Among 13 crystals of four elements, which one has a transverse speed of sound of 4.250 km/s? The tolerance is 0.100 km/s. Candidates are calculated one after another with PET-OMat-S in UPET 0.3.1.

The candidates and their mean nearest-neighbour distances, known from earlier calculations, are shown in the table below.

| candidate | structure | mean nearest-neighbour distance (Å) |
|---|---|---|
| Nb2CrWN4 | Amm2 | 2.1657 |
| Sr4Ca4GeSn3 | Pm | 3.2456 |
| TiAl4Ag2Mo | P4/mmm | 2.7274 |
| Ti3Pt3Si2Ge | P-62m | 2.5090 |
| Ga2InSbAs2 | I-4m2 | 2.5827 |
| MgZrTlAg | F-43m | 3.0187 |
| CdCoIrSi | P4mm | 2.5206 |
| Zr2Hf4CN5 | Cm | 2.2569 |
| ScZnAsSe | R3m | 2.5189 |
| Ga2In3As3P2 | Imm2 | 2.5034 |
| La3Al2FeO9 | P4/mmm | 2.0614 |
| NiCuSnBi | Pmm2 | 2.5896 |
| Zn2SiGeN4 | Pc | 1.8466 |

Among crystals of four elements, a larger mean nearest-neighbour distance mostly goes with a lower transverse speed of sound. The search uses this rule to choose the next candidate.

1. First, Sr4Ca4GeSn3 is calculated. The result is 2.170 km/s.
2. The result falls short of the target. So we choose Ga2In3As3P2, whose mean nearest-neighbour distance is smaller at 2.5034 Å. Its result is 2.538 km/s.
3. The target is higher than this result. A candidate with a smaller mean nearest-neighbour distance is therefore chosen. Zn2SiGeN4, at 1.8466 Å, gives 4.419 km/s.
4. The target is estimated at a mean nearest-neighbour distance of about 1.9056 Å by a straight line through the last two points, and La3Al2FeO9, with 2.0614 Å, is the closest remaining choice. It gives 4.160 km/s.

The tolerance is met by this crystal. The search took four runs in total.